Search over share of Ti replaced by Sn for a target lattice parameter b of TiSiO4 (P2)

For TiSiO4 (P2), the question was at which share of Ti replaced by Sn its lattice parameter b would equal 5.187 Å, within 0.020 Å. It was answered with SevenNet-0+D3(BJ) calculations run in SevenNet. The calculations could be set up only at the following settings: 0, 33.3, 66.7 and 100 %.

The search began at 100 %, which gave 4.943 Å.

The value from the first run, made at the edge of the available settings, was too low. This left settings on one side only. 66.7 % came next and gave 5.082 Å.

From the last two runs, a linear estimate placed the target near 42 %. The closest setting that could be used was 33.3 %, where the value was 5.200 Å.

The result matched the target of 5.187 Å within the tolerance, and no further runs were made.